Finding the biaxial strain in the (0001) plane at which AuSn (NiAs type) reaches a set strain normal to the plane

I want the biaxial strain in the (0001) plane at which AuSn (NiAs type) has a strain normal to the plane of 2.0 %, to within 0.2 %. The runs are PET-OMat-S calculations in UPET. Runs are possible at -2.4, -1.2, +1.2 and +2.4 % only, so I have to work with those points.

I start at -1.2 %, which gives 1.0 %. The value so far is too low. Since a crystal that is stretched in a plane usually gets thinner across it, I moved to -2.4 %, which gives 2.1 %. That is within the tolerance, so I stop here after two runs. Interpolated between the runs, the value would be exactly 2.0 % at roughly -2.29 %.